**Crystals of space group Pmm2: selection by effective electron mass**

Task: find which of 13 crystals of space group Pmm2 has an effective electron mass of 0.209 mₑ, within 0.030 mₑ. Effective electron mass calculated one candidate at a time with PBEsol in VASP.

Earlier calculations give the following minimum direct gap for the candidates.

| candidate | minimum direct gap (eV) |
|---|---|
| ScTi2AuO6 | 1.891 |
| W3SeO12 | 1.029 |
| Ga3AlAs4 | 0.754 |
| CsRb5Au2Ge8 | 0.983 |
| Zn2Cd4Te5Se | 0.634 |
| Ga8SbAs6P | 0.311 |
| CsGeI2Cl | 0.671 |
| Al4SbAs3 | 0.776 |
| BaCaPI | 0.992 |
| BaZr2SnO6 | 2.958 |
| KNaHf4Bi2O12 | 3.494 |
| CaCdAsI | 1.381 |
| SrCaTi2O6 | 2.238 |

The choice of candidates relies on earlier results for crystals of space group Pmm2, in which a larger minimum direct gap has mostly come with a larger effective electron mass. Began with Ga3AlAs4, which gives 0.048 mₑ. To bring the result up, CaCdAsI is calculated next, with a larger minimum direct gap of 1.381 eV. It gives 0.210 mₑ. Accepted as the crystal looked for. Total: two runs.